The aim was a density of 13.452 g/cm³ for WC (P6_3mc), within 0.030 g/cm³, by adjusting the biaxial strain in the (0001) plane. All runs were LDA calculations in VASP. Bear in mind that the only settings available for runs are 0, +1.2, +2.4 and +3.6 %.

Starting at 0 %, I obtained 13.871 g/cm³.

So far the value had come out too high. As stretching a crystal usually lowers its density, the sensible next step was +2.4 %, and that run gave 13.466 g/cm³.

That falls within the tolerance, so no further runs were needed.